# Setting the biaxial strain in the (0001) plane to reach a target mean nearest-neighbour distance in BN (P-6m2)

The aim was a mean nearest-neighbour distance of 1.4675 Å for BN (P-6m2), within 0.0040 Å, by varying the biaxial strain in the (0001) plane. Calculations used LDA in SIESTA. Only -3, -1.5, 0, +1.5 and +3 % are available as settings for the runs.

The run at 0 % gives 1.4469 Å. It is known that stretching a crystal usually moves its atoms apart. The result so far was too low, so the next setting was +1.5 %. This gave 1.4686 Å. The result is close enough to 1.4675 Å, so no further runs were needed.